A minimum direct gap of 2.09 eV, within 0.10 eV, is to be found among 14 crystals of space group P3m1 that contain nitrogen. Calculations with PBE in CP2K are carried out for one candidate at a time.

The following table gives the mean atomic mass of the candidates, which is available before any calculation is made.

```
candidate,mean atomic mass (u)
La3Sc2InN6,59
Al2BN3,18
Al2GaInN4,37
AlInBN3,32
Al2InBN4,29
Al3BN4,18
ScAlGa4N6,36
YGa3N4,44
YScGaN3,41
Al7GaN8,23
Ga3AlN4,37
Sc2Ga3InN6,41
GaInBN3,40
Sc3BN4,25
```

In earlier results for crystals of space group P3m1 that contain nitrogen, the minimum direct gap mostly falls as the mean atomic mass rises, a higher mean atomic mass going with a smaller minimum direct gap. This trend guides the selection.

As the first candidate, Al2InBN4 is taken. Its minimum direct gap comes out as 1.07 eV. A crystal with a lower mean atomic mass is needed because the last value is too low. The choice falls on Al2BN3 (mean atomic mass 18 u), which gives 4.09 eV. If the last two results are joined by a straight line, the target corresponds to a mean atomic mass of about 25 u. Among the remaining crystals, Sc3BN4, at 25 u, lies nearest. It yields 2.13 eV. The target of 2.09 eV is met within the tolerance, and the search among the crystals ends here.